Goal for Sc3GaN4 (I4/mmm): find the thickness of a film with (100) faces at which its band gap reaches 0.94 eV, within 0.02 eV. We calculate this with PBE in VASP 6.6.1. The available settings are limited to 4.5, 6.7, 9 and 11.2 Å, and the answer must be sought among these.

At 4.5 Å the first run comes out at 1.31 eV.

Since the first run already used an extreme setting and its value was too high, the search can only move one way. 9 Å is next and gives 0.94 eV. That is within the tolerance, so the search stops here after two runs.